Runs with PET-MAD-S 1.6 in UPET determine at which biaxial strain in the (100) plane the volume per atom of Ge4Sn4Te7Se (Cm) equals 30.32 Å³, within 0.01 Å³. The search is limited to the settings -2.25, -1.5, -0.75 and 0 %.

The first run, at 0 %, gives 30.45 Å³.

The value so far is too high. Since stretching a crystal usually gives it more volume, the search moves to −1.5 %, which gives 30.32 Å³.

This lies within the tolerance of the target, so the search ends here.